Matching a wanted substitution energy within point defects in crystals that contain silicon

This section looks for a substitution energy of 1.030 eV, within 0.100 eV, among 10 point defects in crystals that contain silicon. We compute the substitution energy of each candidate separately, with PBE in Quantum ESPRESSO.

The following table lists the change in volume per atom of the candidates. All values come from earlier calculations.

| candidate | crystal structure | defect | change in volume (%) |
|---|---|---|---|
| Mo3Si | Pm-3n | Zn-doped, cell of 32 atoms | 0.3 |
| CdSiO3 | R32 | Zn-doped, cell of 40 atoms | -1.1 |
| TaSiC2 | P6_3mc | N-doped, cell of 48 atoms | -0.3 |
| CoSi2 | fluorite | Ni-doped, cell of 24 atoms | 0.3 |
| SiC | P6_3mc | N-doped, cell of 32 atoms | -0.5 |
| AlMo6Si | Pm-3 | Ge-doped, cell of 32 atoms | 0.4 |
| NbNiSi | half-Heusler | Hf-doped, cell of 24 atoms | 0.7 |
| W2MoSi4Ge2 | Cm | Sb-doped, cell of 27 atoms | 2.1 |
| Si3N4 | P6_3/m | Ga-doped, cell of 28 atoms | 2.4 |
| WSiGe | I4mm | Mn-doped, cell of 27 atoms | -0.9 |

Earlier results for point defects in crystals that contain silicon show that those with a larger change in volume per atom mostly have a higher substitution energy. This guides the choice of candidate.

First comes Mn-doped WSiGe. Its result is 0.442 eV.

The value falls short of the target. A larger change in volume per atom is called for. N-doped SiC has -0.5 % and gives 0.175 eV.

For N-doped SiC, the value moved away from the target, contrary to the rule of thumb. The change in volume per atom alone does not decide the result. We continue. Since the result is too low, Zn-doped Mo3Si comes next. Its change in volume per atom of 0.3 % is larger. The calculation gives 1.094 eV.

The crystal matches the target within the tolerance. The search ends.